### Finding the biaxial strain in the (010) plane that gives ZnCdSeS (Cm) the wanted in-plane stress

Let's find which biaxial strain in the (010) plane brings the in-plane stress of ZnCdSeS (Cm) to -2.887 GPa, within 0.300 GPa. The calculations use PET-MAD-S 1.6+D3(BJ) in UPET 0.3.1. The set of possible runs is limited to -3, -1.5, +1.5 and +3 %.

We start at +1.5 % and get 1.476 GPa. The current value is too high. It is known that more stretching needs more tensile stress. Following that, the next setting is -1.5 %, with a result of -1.504 GPa. If we draw a straight line through the last two runs, it reaches the target at about -2.9 %. The nearest setting we can use is -3 %, and that gives -2.834 GPa. Since this is within the tolerance of the target value, there is no need for another run.